Calculations with SevenNet-0 in SevenNet, one candidate at a time, should find which of 13 crystals that contain tantalum has a maximum zone-centre phonon frequency without LO shift of 595 cm⁻¹ within 10 cm⁻¹.

The table below lists the mean atomic mass of each candidate, which is already known:

```
candidate     structure  mean atomic mass (u)
LaTaPb2O6          Amm2                 83.03
TaNbAg2O6           R-3                 58.56
KLiTaNbO6            R3                 41.59
Mg2TaN3            C2/m                 45.26
Zr2HfTaO8         P-4m2                 55.82
TiTa2Nb2MoN6        P-6                 64.63
Ba2TaAlO6         Fm-3m                 57.86
Li2TaPO6            R-3                 32.18
Ti2TaCo8W           R3m                 77.67
Ta8Nb2B5           C2/m                112.50
Sr2ZrTaO6          I4/m                 54.34
Hf2Ti3TaN6           Cm                 63.80
TaMo3CN3           P3m1                 65.35
```

Earlier results for crystals that contain tantalum guide the search. In these crystals, the maximum zone-centre phonon frequency without LO shift is mostly lower when the mean atomic mass is higher.

A first calculation for KLiTaNbO6 yields 898 cm⁻¹. This is too high, so the next candidate has a higher mean atomic mass: LaTaPb2O6, with 83.03 u. It gives 790 cm⁻¹. The result lies above the target. We therefore turn to Ta8Nb2B5, whose mean atomic mass of 112.50 u is higher, and obtain 558 cm⁻¹. The results collected so far and the rule behind the search point to a mean atomic mass between 83.03 u and 112.50 u. The untried candidates do not reach into this window, so the search closes without a find. Of the crystals computed, Ta8Nb2B5 comes closest, with 558 cm⁻¹.